The question was which of 10 crystals of space group R3 had an effective hole mass of 2.26 mₑ, within 0.05 mₑ. The effective hole mass was calculated with LAK in VASP 6.6.1, one candidate at a time. The atomic positions and cells had been relaxed with PBE before the present calculations were made.

The band gap of each candidate was known from earlier calculations and is listed in the following table.

| candidate | band gap (eV) |
|---|---|
| Al3BiO6 | 3.38 |
| Mg2SiGeO6 | 5.41 |
| ScFeBi2O6 | 2.15 |
| Ag6BiSbSe6 | 1.19 |
| ScBBi2O6 | 3.44 |
| Na2TaNbS6 | 1.29 |
| Mg2TiGeO6 | 3.84 |
| Zr3Si3N8 | 3.02 |
| NaLiTaNbS6 | 1.25 |
| NaLiTaNbO6 | 3.78 |

Earlier results for crystals of space group R3 had shown that those with a larger band gap mostly had a larger effective hole mass, and this guided the choice.

The first crystal calculated was NaLiTaNbS6. Its effective hole mass came out at 1.10 mₑ. As the value was below the target, Mg2TiGeO6 was calculated next, having a larger band gap, 3.84 eV. It gave 1.68 mₑ. Too low a value led to Mg2SiGeO6, whose band gap of 5.41 eV was larger. The calculation gave 2.25 mₑ. The crystal examined last was accordingly the one being looked for.